For GaP (zinc blende), the thickness of a film with (110) faces is varied until the mean nearest-neighbour distance comes within 0.0005 Å of 2.3409 Å. All runs use r2SCAN in the unnamed code. No setting other than 5.8, 9.7, 13.6 and 17.5 Å is open for a run.

First run: 2.3446 Å at 17.5 Å. The search began at the end of the range. That first value was too high. So the remaining settings all lie on one side. Next comes 13.6 Å, which gives 2.3410 Å. This lies close enough to the target of 2.3409 Å. The search stops after two runs.